### Finding the biaxial strain in the (100) plane that gives W2SeS3 (Cm) the wanted minimum direct gap

To find out which biaxial strain in the (100) plane brought the minimum direct gap of W2SeS3 (Cm) to 1.324 eV (within 0.010 eV), I did a series of calculations in VASP with LDA. The structures were not relaxed in these runs, as that had already been done with PBE+D3(BJ). Runs were possible at -2, -1, 0, +1 and +2 % and at no other settings.

Starting at +2 %, I got 1.537 eV. The result from the first run, made at an end setting, was too high. Because no setting existed past that end, the search could only continue in one direction, and +1 % gave 1.528 eV. That moved in the right direction but fell short, so I went further, to -1 %, which gave 1.398 eV. The last two runs, joined by a straight line, pointed to about -2.1 %. The closest setting I could use was -2 %, and it gave 1.324 eV. That was within the tolerance of the target, so the search stopped there.

For reference, these were all the runs, in the order they were done:

| strain (%) | minimum direct gap (eV) |
|---|---|
| 2 | 1.537 |
| 1 | 1.528 |
| -1 | 1.398 |
| -2 | 1.324 |